For Ca3Zn4As4 (Immm), we ask which pressure gives a density of 5.066 g/cm³, with a tolerance of 0.030 g/cm³, and answer it with MACE-MPA-0 runs in MACE 0.3.16. Runs can be performed at 0, 2.5, 5 and 10 GPa, but not at any intermediate setting.

At 5 GPa, the first result is 5.214 g/cm³. The result so far is too high. Since pressure raises the density, we move to 2.5 GPa, which gives 5.049 g/cm³. The result falls within the tolerance, and no further runs are needed.